Among 11 crystals of two elements, a crystal with a density of 9.01 g/cm³ (tolerance 0.30 g/cm³) is sought. Candidates are calculated one after the other with PET-OMat-S using UPET. Each candidate is listed with its mean atomic mass, which is known beforehand.

```
candidate  structure  mean atomic mass (u)
AuO2           Fd-3m                 76.32
SiSb        P6_3/mmc                 74.92
YS2             C2/m                 51.01
SnS             Pnma                 75.38
MgO2          rutile                 18.77
ZrC        rock salt                 51.62
Li2Pd         P6/mmm                 40.10
MgO         wurtzite                 20.15
Pd2Pt           Immm                135.97
SmS        rock salt                 91.21
Fe13Pt3       P4/mmm                 81.95
```

The choice is guided by earlier results for crystals of two elements, in which the density is mostly higher where the mean atomic mass is higher. The search is begun with SnS, for which 4.88 g/cm³ is obtained. Too low a value calls for a higher mean atomic mass, and SmS, with 91.21 u, is calculated next, yielding 6.67 g/cm³. As the value lies below the target, Pd2Pt is selected, having a higher mean atomic mass of 135.97 u. It gives 14.72 g/cm³. On the basis of the results obtained and the rule by which the search was guided, the wanted crystal is expected to have a mean atomic mass between 91.21 u and 135.97 u. No untried candidate falls within this range, and the search is therefore closed without a match. The closest result, 6.67 g/cm³, was obtained for SmS.